Searching crystals of space group I4_1/amd that contain oxygen for a wanted electronic permittivity

Problem: which of 9 crystals of space group I4_1/amd that contain oxygen has an electronic permittivity of 4.6, to within 0.1? We calculate the electronic permittivity with PBEsol in VASP, one candidate at a time.

The band gap of every candidate is already known from previous calculations. The values are collected here:

| candidate | band gap (eV) |
|---|---|
| LaVO4 | 3.0 |
| ZrSiO4 | 4.7 |
| YPO4 | 6.0 |
| CeO2 | 1.7 |
| CrCdO4 | 2.1 |
| ScNO4 | 3.3 |
| ZrCO4 | 4.2 |
| SnSiO4 | 2.2 |
| YTaO4 | 4.4 |

Earlier results for crystals of space group I4_1/amd that contain oxygen show that those with a larger band gap mostly have a lower electronic permittivity. We use this to decide which candidate to try next.

The first candidate is ScNO4, and its electronic permittivity comes out as 4.2. The result is below target, so SnSiO4, with a smaller band gap of 2.2 eV, is next. It gives 3.9. For SnSiO4 the rule of thumb fails, since its result lies further from the target. Other factors besides the band gap matter, and the search continues. As the value falls short of the target, the next candidate is chosen with a smaller band gap. This is CeO2 (1.7 eV), which yields 5.7. Drawing a straight line through the last two results, we expect the target at a band gap of roughly 2.0 eV. We take CrCdO4 (2.1 eV) and obtain 4.6. The answer is CrCdO4: its result, 4.6, meets the target. In total, four runs were needed.